For CdTe (zinc blende), the question is which strain along [111] under uniaxial stress brings the mean nearest-neighbour distance to 2.8086 Å, within 0.0004 Å. Runs with bond-order in LAMMPS settle it. Calculations are available only at the following settings: -1, -0.5, 0, +0.5 and +1 %.

The first run, at -1 %, gives 2.7965 Å. The value so far is too low. Since stretching a crystal usually moves its atoms apart, the next setting lies on the side that corrects this, and it is -0.5 %. It gives 2.8022 Å. By a linear estimate from the two latest runs the target lies at about +0.06 %, so the next run is made at 0 %, the nearest setting available. It gives 2.8080 Å. Continuing in the same direction to +0.5 %, since the last step fell short, we find 2.8089 Å. This is close enough to the target, and no further run is needed.

All runs discussed so far are collected in the following table, in the order in which they were carried out.

```
strain (%)  mean nearest-neighbour distance (Å)
-1                                       2.7965
-0.5                                     2.8022
0                                        2.8080
0.5                                      2.8089
```